The task is to find the share of Hg replaced by Mg at which the density of CdHg3SeS3 (Amm2) reaches 5.62 g/cm³, within 0.20 g/cm³. This is determined by calculations with r2SCAN in VASP. Calculations are available only at the following settings: 0, 33.3, 66.7 and 100 %.

The search starts at 66.7 %, with a result of 4.46 g/cm³. The value lies below the target. To fix the direction, a further run at 0 % is made. It gives 6.88 g/cm³.

A linear estimate from the last two points puts the target near 35 %. The run at 33.3 %, the closest available setting, gives 5.72 g/cm³. This is within the tolerance, and the search ends.